We look for a volume per atom of 15.41 Å³, within 0.70 Å³, among 9 crystals that contain strontium. Each candidate is calculated separately. The method is r2SCAN, the program VASP. We start from the mean atomic mass, which is known for all candidates:

```
candidate,mean atomic mass (u)
SrC2 (I4/mmm),37.21
Sr2HfSnO6 (P4/mmm),56.84
SrCaInPd2 (Cc),91.07
SrAl2Bi2 (P6_3/mmc),111.91
Sr2CdGeO5 (Pmm2),48.92
BaSrCl4 (P4/mmm),61.12
SrZrO3 (Cmcm),45.37
SrSnO3 (Cmcm),50.87
SrHfAl2O6 (P4/mmm),41.61
```

Among crystals that contain strontium, a higher mean atomic mass mostly goes with a larger volume per atom. Earlier results show this. It guides our choice.

The search begins with SrZrO3, which gives 13.97 Å³.

This lies below the target. So we move to a higher mean atomic mass. Sr2CdGeO5 has 48.92 u and gives 15.39 Å³.

It is within the tolerance, so the search ends with this crystal.